This search looks for the biaxial strain in the (110) plane that brings the mean nearest-neighbour distance of Zn4Si3GeN8 (P-4) to 1.8219 Å. A deviation of up to 0.0008 Å is accepted. All runs use PET-OMAD-S in UPET. Runs were possible only at the settings -0.8, 0, +0.8 and +1.6 %.

At 0 %, the calculation yields 1.8300 Å. The result so far is too high. It is known that stretching a crystal usually moves its atoms apart. The next run therefore uses −0.8 %. It gives 1.8222 Å. The tolerance is met, and the search stops after two runs.